For ZnSiP2 (chalcopyrite), we look for the isotropic strain that brings the volume per atom to 17.5 Å³, within 0.1 Å³. Each run uses PBEsol in the unnamed code. Here the calculations cover -3, -2.25, -1.5, -0.75 and 0 % and no other settings.

Our first try is at -1.5 %, and it comes out at 17.9 Å³. Right now we are too high. Here the physics helps: a stretched lattice has more volume per atom. That points us to -2.25 %, which gives 17.5 Å³. That is within the tolerance, so we stop here after two runs.